Using LAK in VASP 6.6.1, the effective hole mass was calculated for one candidate at a time, to find which of 11 crystals that contain cadmium reaches 0.74 mₑ, within 0.03 mₑ. The crystal structures were relaxed beforehand with PBE, a different method from the one used for the values here.

The minimum direct gap of each candidate is known from earlier calculations and listed below.

```
candidate    structure  minimum direct gap (eV)
Cd3Sn3Se5S        P3m1                     1.15
Zn3Cd5SeS7         R3m                     1.91
Mg2Zn5CdTe8        R3m                     1.64
Mg3Cd5SeS7         R3m                     2.15
Cd5Hg3SeS7         R3m                     0.34
Mg2ZnCdO4          R3m                     2.14
Be2CdHgSe4        P3m1                     1.28
CdPbTeSe           R3m                     1.46
Be2CdHgTe4        P3m1                     1.20
Mg2Zn5CdS8         R3m                     2.64
Lu2CdS4         spinel                     2.05
```

The choice is guided by earlier results for crystals that contain cadmium. In these, crystals with a larger minimum direct gap mostly also have a larger effective hole mass. Starting with Be2CdHgTe4, the calculated effective hole mass is 0.29 mₑ. Below the target, so the search turns to a larger minimum direct gap. For Mg3Cd5SeS7, with a minimum direct gap of 2.15 eV, the result is 0.63 mₑ. A linear estimate from the last two results points to a minimum direct gap near 2.46 eV. The closest remaining candidate is Mg2Zn5CdS8, at 2.64 eV, which yields 0.75 mₑ. This crystal is the one we were looking for, so the search stops here.